**Exercise: adjusting the pressure to set the c-axis Drude plasma energy of La (hcp)**

At what pressure does the c-axis Drude plasma energy of La (hcp) reach 5.65 eV, to within 0.08 eV? We answer this with calculations using r2SCAN in VASP. The runs are restricted to 0, 2, 4 and 8 GPa, and no other settings can be used.

Starting at 0 GPa, we obtain 5.44 eV. At the extreme setting the value is too low. With no setting further out to try, the search has to continue on the opposite side, and 2 GPa is the next candidate. Its result is 5.64 eV. That is within the tolerance, so the search finishes after two runs.